**Tuning the density of Hg2TeS (P3m1) by strain along [0001] under uniaxial stress**

I want the strain along [0001] under uniaxial stress at which the density of Hg2TeS (P3m1) reaches 8.049 g/cm³, within 0.005 g/cm³. I calculate it with Stillinger-Weber in LAMMPS. Only -2, -1, 0, +1 and +2 % can be computed, so I stay with those.

Starting point 0 %. Result: 8.024 g/cm³. So far the result is too low. I know that stretching a crystal usually lowers its density. That points to -1 %, and there I got 8.049 g/cm³. This is close enough to 8.049 g/cm³. The search ends after two runs.